Screening films with (0001) faces for a target ionisation energy

Of 11 films with (0001) faces, the aim was to identify one with an ionisation energy of 3.19 eV, to within 0.10 eV. The ionisation energy was obtained with PBE in Quantum ESPRESSO, candidate by candidate. The mean nearest-neighbour distance of each candidate was already known from earlier calculations and is listed below.

| candidate | crystal structure | film | mean nearest-neighbour distance (Å) |
|---|---|---|---|
| ScIn3O6(0001) | – | 10 Å, Sc at the surface | 2.0938 |
| Ge3N4(0001) | P6_3/m | 6.2 Å | 1.7975 |
| Cu3AgO2(0001) | R-3m | 12.5 Å | 1.9236 |
| LiTaO3(0001) | R-3 | 4.8 Å | 1.9406 |
| Si15P2N18(0001) | – | 7 Å, P at the surface | 1.7188 |
| AlGaO3(0001) | R-3 | 4.5 Å | 1.8219 |
| ScAl2N3(0001) | P-3m1 | 12.7 Å | 2.0057 |
| CaMgSn2O6(0001) | – | 10 Å, Ca at the surface | 2.0591 |
| SiO2(0001) | – | 7 Å, O at the surface | 1.5901 |
| Li3Sb(0001) | P6_3/mmc | 8.3 Å | 2.6596 |
| Si15Sb2N18(0001) | – | 7 Å, Sb at the surface | 1.8046 |

Among films with (0001) faces, earlier results had shown that a larger mean nearest-neighbour distance was mostly accompanied by a lower ionisation energy. I used this to choose the next candidate.

The first candidate was AlGaO3(0001), whose ionisation energy came out as 5.86 eV.

The value exceeded the target, and ScIn3O6(0001), whose mean nearest-neighbour distance of 2.0938 Å was larger, was calculated next. It gave 6.45 eV.

For ScIn3O6(0001) the result went the wrong way, which showed that the mean nearest-neighbour distance alone did not determine the outcome. The search was nevertheless continued. Since the result was too high, the next candidate was chosen with a larger mean nearest-neighbour distance. This was Li3Sb(0001) (2.6596 Å), which gave 3.14 eV.

With this result the crystal being looked for had been found, after three runs.